The task: find the biaxial strain in the (001) plane at which NbVP2 (Imm2) has a Fermi velocity of 2.465 ×10⁵ m/s, within 0.010 ×10⁵ m/s. We calculate with LDA in VASP 6.6.1. PBE supplies the relaxed structures on which these calculations rest. We restrict the search to -4.5, -3, -1.5 and 0 %, since these are the only settings at which a run is possible.

Our first setting is -4.5 %. It gives 2.711 ×10⁵ m/s.
Our first choice is the setting at one end of the range, and the result is too high. Only one side is left to search. We continue with -1.5 %, which gives 2.593 ×10⁵ m/s.
The value approaches the target but does not reach it. At 0 %, further along, we get 2.471 ×10⁵ m/s.
We are now within the tolerance, so no further run is needed. The search takes three runs in total.

All runs from the steps above appear below, listed in the order we made them.

\begin{tabular}{lr}
\hline
strain (\%) & mean Fermi velocity (×10⁵ m/s) \\
\hline
-4.5 & 2.711 \\
-1.5 & 2.593 \\
0 & 2.471 \\
\hline
\end{tabular}